At which biaxial strain in the (0001) plane does MgCl2 (R-3m) have a minimum direct gap of 6.80 eV? A deviation of up to 0.02 eV is accepted. The search uses HSE06@PBE calculations run in GPAW 26.7.0. Structures were not relaxed in this step. They had been relaxed beforehand with PBE+D3(BJ). No runs can be made at settings other than 0, +1, +2 and +3 %.

The first setting is 0 %. It yields 6.96 eV. Step one took the extreme setting. The value came out too high. This leaves settings on a single side. +2 % is chosen next. The result is 6.67 eV. A linear estimate from the last two runs gives about +1.1 %. The closest setting available is +1 %. The run there gives 6.81 eV. The target of 6.80 eV is met within the tolerance. The search stops here.

The table that follows records each run of the procedure above in its order of execution.

\begin{tabular}{lr}
\hline
strain (\%) & minimum direct gap (eV) \\
\hline
0 & 6.96 \\
2 & 6.67 \\
1 & 6.81 \\
\hline
\end{tabular}